## Identifying a crystal with a given density among crystals of space group Pm-3m

Among 14 crystals of space group Pm-3m, the crystal with a density of 5.8 g/cm³, within 0.3 g/cm³, was searched for by calculating candidates individually with PBE in the unnamed code. Below, the candidates are listed together with their previously known mean atomic mass.

| candidate | mean atomic mass (u) |
|---|---|
| K4I3Br | 77.1 |
| Zn3C4 | 34.9 |
| Ta2S3 | 91.6 |
| B2P3 | 22.9 |
| Ru | 101.1 |
| BaTl3B | 152.3 |
| Cs3KSb | 111.9 |
| Lu4Pd | 161.3 |
| Na4Y3N | 46.6 |
| W | 183.8 |
| V3NiMo | 61.5 |
| AlH4 | 6.2 |
| Ga2As3 | 72.8 |
| Cu3P2 | 50.5 |

Earlier data for crystals of space group Pm-3m suggest that the mean atomic mass and the density vary together: where the mean atomic mass is higher, the density is mostly higher as well. The choice of candidates followed this pattern.

For the first candidate, Cu3P2, the calculation gave 5.1 g/cm³.

Since the value was too low, V3NiMo was calculated next, its mean atomic mass of 61.5 u being higher. The result was 5.8 g/cm³.

As the value lies within the tolerance, this is the crystal sought, found after two runs.